Tuning of the mean nearest-neighbour distance of TaWMo2S8 (Pmm2) by strain along [001] under uniaxial stress

The strain along [001] under uniaxial stress at which the mean nearest-neighbour distance of TaWMo2S8 (Pmm2) reaches 2.421 Å within 0.001 Å is sought. It is determined by GFN1-xTB calculations with tblite. Runs are restricted to -1.6, -0.8, 0, +0.8 and +1.6 %, and no other settings can be used.

Starting at +0.8 %, the result is 2.432 Å. It is known that stretching a crystal usually moves its atoms apart. With the current value too high, -0.8 % was therefore chosen next, and 2.425 Å was obtained. A straight line through the last two runs reaches the target at about -1.71 %. The nearest available setting is -1.6 %, which gives 2.421 Å. This result lies within the tolerance of the target value, so no further runs were made.